We have 10 crystals with the half-Heusler structure and want the one whose lattice parameter a is 6.17 Å, within 0.03 Å. Each candidate gets its own r2SCAN+rVV10 calculation in the unnamed plane-wave code, one after another.

To guide the choice, this is the mean atomic mass of every candidate, already known:

| candidate | mean atomic mass (u) |
|---|---|
| NbFeSb | 90 |
| TiNiGe | 60 |
| YPtSb | 135 |
| LaNiBi | 136 |
| MgNiSb | 68 |
| HfNiGe | 103 |
| YNiBi | 119 |
| NiSnSb | 100 |
| ZnNiSb | 82 |
| InNiSb | 98 |

Among earlier results for crystals with the half-Heusler structure, those with a higher mean atomic mass mostly have a larger lattice parameter a, so that is what guides the choice here.

1. First up is LaNiBi, which gives 6.67 Å.
2. The value lies above the target. A crystal with a lower mean atomic mass should help, so NiSnSb (100 u) is next, giving 6.28 Å.
3. The linear estimate from the last two results is a mean atomic mass of about 90 u. Of those left, NbFeSb is nearest, with 90 u, and it comes out at 5.91 Å.
4. A straight line through the last two results puts the target at a mean atomic mass of about 97 u. Among the candidates left, InNiSb comes nearest with 98 u, and it gives 6.19 Å.

That settles it: this crystal is the one we were looking for.